Task for TaNbO4 (Pmn2_1): tune the pressure until the density hits 7.858 g/cm³, within 0.040 g/cm³. All runs use MACE-MPA-0 in MACE 0.3.16. We can run the calculations only at 0, 5, 10 and 20 GPa.

At 0 GPa the calculation returns 7.687 g/cm³.
So far the value is too low, and pressure raises the density. This points to 5 GPa as the next setting. It gives 7.866 g/cm³.
The value is close enough to 7.858 g/cm³, so the search closes after two runs.
We interpolate between runs and find that exactly 7.858 g/cm³ corresponds to about 4.78 GPa.